Selecting among crystals of space group R3m by electronic permittivity

Calculations with PBE in the unnamed code are run on one candidate at a time to find which of 10 crystals of space group R3m has an electronic permittivity of 5.950, within 0.200. The table below shows the band gap of every candidate, as known from earlier calculations.

| candidate | band gap (eV) |
|---|---|
| YSc2InN4 | 0.8 |
| Tl3AsS3 | 1.2 |
| NbCu3Se3S | 1.4 |
| Sc3AlGaN5 | 0.8 |
| AlBP2 | 0.6 |
| MgBe3Te2S2 | 1.8 |
| Si7SnC8 | 0.4 |
| KBrO3 | 4.0 |
| ZnBe3Se3S | 2.6 |
| YSc2GaN4 | 0.6 |

Earlier results for crystals of space group R3m show that those with a larger band gap mostly have a lower electronic permittivity, and this guided the choice of candidates.

1. The first candidate is NbCu3Se3S, which gives 7.105.
2. The result is too high. A crystal with a larger band gap is chosen next, namely MgBe3Te2S2, with 1.8 eV, and the calculation gives 6.009.

That result matches the target of 5.950, so this crystal is the one that was sought.